Our goal is a mean nearest-neighbour distance of 2.7261 Å for Cd2TeSe (R3m), within 0.0020 Å, and the setting we can change is the biaxial strain in the (0001) plane. We find it by running PBE calculations in the unnamed plane-wave code. Only the following settings are open to us for calculations: -2, -1, 0, +1 and +2 %. Any answer must come from one of these.

To start, we run the calculation at 0 %. It gives 2.7295 Å.

The value so far is too high. We know that stretching a crystal usually moves its atoms apart, so the next setting should lie on the side this points to. We try -1 %, which gives 2.7211 Å. Between -1 % and 0 % there is no further setting to try, and the target of 2.7261 Å falls between their results. Since neither lies within the tolerance, no setting matches. Of the two, 0 % comes closest, giving 2.7295 Å. Joining the two results by a straight line, we would reach the target at about -0.4 %.